The goal was to identify which of 13 films with (11-20) faces has a density of states near the Fermi level of 0.277 states/eV per atom to within 0.040 states/eV per atom. For this purpose, the density of states near the Fermi level was calculated with PBE in Quantum ESPRESSO, one candidate after another. The following table gives, for each candidate, the mean nearest-neighbour distance known from earlier calculations.

\begin{tabular}{lrrr}
\hline
candidate & crystal structure & film & mean nearest-neighbour distance (Å) \\
\hline
GePb2C(11-20) & R3m & 6.2 Å & 2.1881 \\
AlAg(11-20) & R-3m & 10.4 Å & 2.7585 \\
Si3C(11-20) & R3m & 6.8 Å & 1.9873 \\
Ca3La2Si10(11-20) & – & 10 Å, La at the surface & 2.6219 \\
ZrHf(11-20) & WC type & 4.8 Å & 2.9736 \\
Li2F(11-20) & CdI2 type & 4.3 Å & 1.8415 \\
Hf3N2(11-20) & R-3m & 9.7 Å & 2.1770 \\
CdNiSe2(11-20) & R3m & 8.2 Å & 2.3796 \\
ZrTiCS(11-20) & R3m & 8.4 Å & 2.2182 \\
FePd(11-20) & R-3m & 9.5 Å & 2.5804 \\
Ti4InSbC2(11-20) & P-6m2 & 8.0 Å & 2.2723 \\
NbWCN(11-20) & P3m1 & 8.8 Å & 2.1290 \\
PtRh(11-20) & R-3m & 5.5 Å & 2.6312 \\
\hline
\end{tabular}

Earlier results for films with (11-20) faces link a larger mean nearest-neighbour distance to a higher density of states near the Fermi level in most cases, and this tendency served as a guide in choosing among them. We began with Ca3La2Si10(11-20), for which the calculation yields 0.347 states/eV per atom. The value exceeds the target, and we therefore selected FePd(11-20), whose mean nearest-neighbour distance of 2.5804 Å is smaller. Its calculation gives 0.897 states/eV per atom. The result for FePd(11-20) did not follow the expected trend and moved away from the target, a reminder that the mean nearest-neighbour distance is not all that matters. The search went on from there. As the value lies above the target, the search continued with GePb2C(11-20), which has a smaller mean nearest-neighbour distance of 2.1881 Å and gives 0.365 states/eV per atom. Going by a linear estimate through the last two results, the target lies at a mean nearest-neighbour distance near 2.1232 Å. Among the remaining crystals, NbWCN(11-20) is closest with 2.1290 Å, and it gives 0.526 states/eV per atom. Against the rule of thumb, NbWCN(11-20) yields a value further from the target, so the mean nearest-neighbour distance alone cannot account for the trend. We continued with the candidates still left. As the value lies above the target, the search continued with Si3C(11-20), which has a smaller mean nearest-neighbour distance of 1.9873 Å and gives 0.263 states/eV per atom. With agreement within the tolerance, this crystal is the one sought, found after five runs.